The question addressed here is which biaxial strain in the (100) plane yields a minimum direct gap of 6.396 eV for CaCdF4 (P4/mmm), within 0.005 eV. It is answered by HSE06 calculations in VASP. The crystal structures were relaxed beforehand with PBE. The set of settings for which runs are possible is limited to -1.6, -0.8, 0, +0.8 and +1.6 %.

A first run at 0 % gives 6.382 eV. As the value is too low and one run gives no indication of the direction to take, the calculation is repeated at +1.6 %, yielding 6.292 eV. The direction of the last step proved wrong. A calculation at -0.8 %, on the other side, gives 6.409 eV. The results for -0.8 % and 0 %, two adjacent settings, lie on either side of 6.396 eV, and both lie outside the tolerance. -0.8 % gives the closest value, 6.409 eV. A linear estimate between the two results places the target at about -0.41 %.